At which thickness of a film with (100) faces does LiGaS2 (Pna2_1) reach a mean nearest-neighbour distance of 2.264 Å, within 0.002 Å? PBEsol calculations in GPAW 26.7.0 answer this. The search is restricted to the settings 6.5, 9.8, 13.1 and 16.4 Å.

Start at 16.4 Å, which gives 2.287 Å. Since the first run, at an end setting, already gave a value that is too high, only one side is left. Next: 9.8 Å, giving 2.263 Å. The target of 2.264 Å is met within the tolerance, and the search stops here.